We search 12 crystals of three elements for a crystal with an elastic constant C33 of 345.6 GPa, accepting deviations up to 10.0 GPa. Each candidate is calculated separately with PBEsol in the unnamed plane-wave code.

For each candidate, the volume per atom is already known from previous calculations, as the table shows.

| candidate | volume per atom (Å³) |
|---|---|
| TiZnN2 (P3m1) | 10.4 |
| TaPdSi (P-62m) | 14.8 |
| Mg3ZnAg2 (P6_3/mmc) | 18.6 |
| Ti2AlCu (I4/mmm) | 14.7 |
| Zn4TeSe3 (P3m1) | 23.7 |
| Ti2AlAg (P3m1) | 16.4 |
| Ti2NbRu3 (P4/mmm) | 14.6 |
| Ga7Sb6As (R3m) | 27.7 |
| Ta2Al3Co (R-3m) | 14.4 |
| ZnNiPd2 (P4/mmm) | 13.1 |
| TaNb2N3 (R32) | 10.6 |
| NiPtGe (P4/nmm) | 13.4 |

Since earlier results for crystals of three elements show a lower elastic constant C33 mostly accompanying a larger volume per atom, this relation serves as a guide in the search.

The search starts with Ti2AlCu, whose elastic constant C33 is calculated to be 178.4 GPa. To raise the value toward the target, a crystal with a smaller volume per atom is chosen next: TiZnN2, at 10.4 Å³, which gives 426.5 GPa. From the last two results on a straight line, the target lies at about 11.8 Å³ in volume per atom. The run on TaNb2N3 (10.6 Å³) gives 825.5 GPa. With TaNb2N3 the value moved in the wrong direction, so the volume per atom alone does not decide the result. Nevertheless, the search is continued. Since the result lies above the target, we turn to a crystal with a larger volume per atom, namely Ta2Al3Co at 14.4 Å³. It gives 352.6 GPa. The crystal therefore matches the target within the tolerance and is the one the search was looking for.